## Share of As replaced by Bi as a control on the lattice parameter a of CsAsF6 (R-3)

This section traces a search for the share of As replaced by Bi at which the lattice parameter a of CsAsF6 (R-3) equals 7.998 Å, within 0.020 Å, based on PET-MAD-S 1.6 calculations performed in UPET 0.3.1. Calculations are available only at the following settings: 0, 33.3, 66.7 and 100 %.

At 33.3 %, the initial run returns 7.830 Å. Being below the target, this result calls for a second run to fix the direction. At 0 %, the value is 7.680 Å. A linear estimate from the last two results places the target near 71 %. We therefore run at 66.7 %, the closest available setting, and obtain 7.927 Å. From a linear estimate based on the last two runs, the target should lie near 86 %. A run at the nearest available setting, 100 %, gives 8.009 Å. With the result now inside the tolerance, the search ends. It required four runs in all.

The following table summarizes each of the runs described above, in order of execution.

| share replaced (%) | a (Å) |
|---|---|
| 33.3 | 7.830 |
| 0 | 7.680 |
| 66.7 | 7.927 |
| 100 | 8.009 |